CoSi2 (fluorite): adjusting biaxial strain in the (001) plane to reach a given volume per atom

The question is which biaxial strain in the (001) plane gives CoSi2 (fluorite) a volume per atom of 12.97 Å³, allowing a deviation of 0.01 Å³. I answer it with MACE 0.3.16, at the MACE-MPA-0 level. For this question I am restricted to runs at -0.8, 0, +0.8 and +1.6 %.

A first calculation at -0.8 % yields 12.91 Å³.

The value so far is too low. Since stretching a crystal usually gives it more volume, I move to 0 %, which gives 12.97 Å³.

This meets the target of 12.97 Å³ within the tolerance, so no further run is needed.